We look for the share of Se replaced by S that gives Tl3AsSe3 (R3m) a volume per atom of 29.9 Å³, within 0.1 Å³, using r2SCAN calculations in GPAW. The available runs cover 0, 33.3, 66.7 and 100 % and nothing in between.

A first run at 66.7 % returns 28.4 Å³. The result lies below the target, and one run cannot tell whether to raise or lower the setting. A second run at 0 % probes this and gives 29.9 Å³. This lies close enough to the target to end the search.